Here the task was to find, among 14 crystals that contain titanium, a crystal with a Debye temperature of 422 K (tolerance 20 K). We worked through them one by one with PBEsol calculations in Quantum ESPRESSO.

We already had the mean atomic mass for each candidate, as the table below shows.

```
candidate   structure  mean atomic mass (u)
Ti2CO            R-3m                 30.94
Mg2TiSiO6          R3                 22.06
Ti2Pt2SiGe      P-4m2                 97.77
TiRu4Si3        Im-3m                 67.05
TiPdSi          P-62m                 60.79
TiMo2          I4/mmm                 79.92
HfTi2B6          R-3m                 37.68
TiSiO4           Cmmm                 23.32
HfTi3C4        P4/mmm                 46.27
TiP         rock salt                 39.42
Ti3Hg           Pm-3n                 86.05
TiSi2C3        P6_3mc                 23.34
TiNbH4         P4/mmm                 24.13
Zr3TiH8        I4/mmm                 27.47
```

Earlier work on crystals that contain titanium had shown that a higher mean atomic mass mostly meant a lower Debye temperature, so we chose accordingly.

Our first calculation was for HfTi2B6 and gave a Debye temperature of 957 K.

It was too high, so we went for a crystal with a higher mean atomic mass. That was Ti2Pt2SiGe, at 97.77 u, and it came out at 349 K.

From the last two results, a straight line gave about 90.56 u as the mean atomic mass to aim for. Among the remaining crystals Ti3Hg was closest, at 86.05 u, and it gave 389 K.

The linear estimate from the last two results gave a mean atomic mass of about 76.38 u for the target. Nearest among the rest was TiMo2, at 79.92 u, with a result of 443 K.

The search came up empty. What we had computed, together with the rule behind the search, put the wanted mean atomic mass between 79.92 u and 86.05 u. When we went through the candidates not yet tried, none of them had a mean atomic mass in that interval. Our closest result was 443 K, for TiMo2.